# Finding the thickness of a hydrogen-capped film with (111) faces at which Ge (diamond) reaches a target band gap

At which thickness of a hydrogen-capped film with (111) faces does the band gap of Ge (diamond) reach 0.655 eV, within 0.020 eV? I answer this with PBEsol calculations in VASP 6.6.1. Runs are available at 6.6, 9.8, 13.1 and 16.4 Å and at no other settings.

At 16.4 Å, the result is 0.252 eV. My first run used the setting at one end of the range, and its result came out too low. That leaves only settings on one side, so I ran 13.1 Å next, which gives 0.320 eV. Right direction, but too short a step. I continue to 9.8 Å and get 0.427 eV. The value moved the right way but stopped short, so I try 6.6 Å, further along. It gives 0.661 eV. It matches the target of 0.655 eV within the tolerance. Search complete.